### Finding the biaxial strain in the (100) plane that gives TiSi2GeO8 (Immm) a chosen density

This entry seeks the biaxial strain in the (100) plane at which TiSi2GeO8 (Immm) has a density of 4.90 g/cm³. A deviation of 0.01 g/cm³ is accepted. The runs use r2SCAN in VASP. The permitted settings are -2, -1, 0, +1 and +2 %. Runs at other settings are not possible.

Run one is at 0 %. It gives 4.77 g/cm³. The result up to now is too low. The relevant fact is that stretching a crystal usually lowers its density. This points toward -2 %. At -2 % the value is 4.90 g/cm³. The result matches the target of 4.90 g/cm³ within the tolerance. The search stops after two runs.